Using GFN1-xTB in tblite, we look for the pressure that gives Al2AsP (Cm) a volume per atom of 20.957 Å³, within 0.070 Å³. Only a discrete set of settings can be examined here, namely 0, 1.5, 3 and 6 GPa.

Starting at 0 GPa, we find 21.445 Å³. The value so far is too high. Since pressure lowers the volume per atom, the next setting lies on the side that corrects this, and it is 3 GPa. It gives 20.617 Å³.

The last two runs, joined by a straight line, point to roughly 1.8 GPa. At 1.5 GPa, the nearest available setting, the result is 21.006 Å³. The result meets the target of 20.957 Å³ within the tolerance, which ends the search after three runs.